Debye temperature of crystals of space group Amm2: locating a target value

Among 15 crystals of space group Amm2, we look for one with a Debye temperature of 163.5 K, to within 20.0 K. Candidates are calculated one after another with PBEsol in VASP 6.6.1.

The mean atomic mass is already known for each candidate and is listed below.

```
candidate    mean atomic mass (u)
RbNbO3                       45.3
Ga4As3P                      66.8
HfSi3C4                      38.8
Sr2ScTaO6                    49.7
K4Ag2BiAs                    82.0
Si7Ge                        33.7
NaTa2AgO6                    58.9
Al4Sb3P                      63.0
CaZn3O4                      37.5
Al4P3N                       26.9
Zn4Te2SeS                    78.5
Ga2In2AsP3                   67.1
Cs2PdBr3Cl                   92.5
Ni2Pd3PtSi3                  79.6
Mg3CdO4                      31.2
```

Among crystals of space group Amm2, a higher mean atomic mass has mostly gone with a lower Debye temperature in earlier results. The search uses this as a guide. The first candidate is RbNbO3. Its Debye temperature comes out at 423.3 K. To lower the result, K4Ag2BiAs is taken next, with a higher mean atomic mass of 82.0 u. It gives 157.0 K. The tolerance is met, and the search ends with this crystal.